Runs with r2SCAN in VASP are used to find the strain along [010] under uniaxial stress at which PtRu7 (Fmm2) has a transverse strain of 0.23 %, to within 0.05 %. Calculations are available only at the following settings: -2, -1, +1 and +2 %.

At +2 %, the first run yields −0.43 %.

Because a crystal that is stretched in one direction usually shrinks across it, a value that is too low points the search towards +1 %, where the result is −0.22 %.

A linear estimate based on the last two runs gives about −1.1 %. Taking the nearest available setting, −1 %, the result is 0.24 %.

That is close enough to 0.23 %, and no further runs are made. In total three runs were needed.

The following table gives each of these runs in turn, in the order in which they were carried out.

```
strain (%)  transverse strain (%)
2                           −0.43
1                           −0.22
−1                           0.24
```